## Worked example: which biaxial strain in the (0001) plane yields the wanted density for LiTaO3 (R-3c)

We want the biaxial strain in the (0001) plane at which LiTaO3 (R-3c) has a density of 7.085 g/cm³. A deviation of up to 0.020 g/cm³ is acceptable. The calculations use r2SCAN in VASP. Only the settings 0, +1.5, +3 and +4.5 % are available for the calculations.

At 0 %, the calculation gives 7.363 g/cm³. Physics helps here: stretching a crystal usually lowers its density. The current value is too high. So we move to +3 %. Its result is 7.085 g/cm³. This is within the tolerance. The search ends here.